Search for a Debye temperature target among crystals of space group Imm2

The task is to find, among 15 crystals of space group Imm2, one with a Debye temperature within 20.00 K of 812.06 K. Each candidate requires a separate MACE-MPA-0 calculation in MACE. Values of mean nearest-neighbour distance for the candidates, from earlier calculations:

```
candidate,mean nearest-neighbour distance (Å)
Fe2Ni4Ir3,2.5538
Co3Pd,2.5167
Hf2Nb3C2N3,2.2239
Fe3CoB4,1.9476
HfTiCrN3,2.0984
Al5CoPd3,2.5069
Zn5TeSe2S2,2.4543
La3Lu,3.6495
TaNbSb2,2.8054
Hf2Ti2NbN5,2.1769
Ti2Mo2CN3,2.1448
Hf3Sn3N8,2.1142
Ga3As2P,2.4152
Si4SnC5,1.9220
NiCuRu,2.5777
```

In earlier results for crystals of space group Imm2, the Debye temperature mostly falls as the mean nearest-neighbour distance rises: a larger mean nearest-neighbour distance goes with a lower Debye temperature. The candidates are chosen accordingly.

Run 1: Ga3As2P, 337.95 K.

The result falls short of the target. The next candidate has a smaller mean nearest-neighbour distance: Si4SnC5 (1.9220 Å), giving 826.46 K.

This crystal is the one sought, and the search ends after two runs.